## Screening crystals that contain yttrium for a target band gap

We have 14 crystals that contain yttrium and want one whose band gap is 2.528 eV, give or take 0.100 eV. The band gap is calculated with SIESTA at the PBEsol level, one crystal at a time. From earlier calculations we already know the mean nearest-neighbour distance of each candidate:

| candidate | structure | mean nearest-neighbour distance (Å) |
|---|---|---|
| YP | rock salt | 2.8036 |
| YAl3N4 | Pm | 1.9238 |
| YSc4GaN6 | P4mm | 2.1624 |
| YPd3 | Cu3Au type | 2.8677 |
| YAuO2 | R-3m | 2.0872 |
| YAl2InO6 | Imm2 | 1.9475 |
| YScO3 | P3m1 | 2.1543 |
| La2LuYO6 | Pm | 2.2606 |
| YSc2N3 | P2_1/m | 2.2507 |
| YSc2Al2N5 | R3m | 2.1752 |
| YAl4GaN6 | P3m1 | 1.9315 |
| YPb3S4 | Pm-3m | 2.9215 |
| YScInN3 | Cmcm | 2.2717 |
| YAl2Si2 | P-3m1 | 2.5848 |

Among crystals that contain yttrium, a larger mean nearest-neighbour distance has mostly gone with a smaller band gap in earlier results, and this helps us decide what to try next.

Our first calculation is for YPd3, and it gives 0.000 eV. We are below the target, so we go to YScInN3, whose mean nearest-neighbour distance is smaller at 2.2717 Å. This gives 0.831 eV. Too low. Following the rule of thumb, we move to a smaller mean nearest-neighbour distance and try YAl4GaN6 (1.9315 Å), which gives 2.529 eV. This is close enough, so this crystal is our answer after three runs.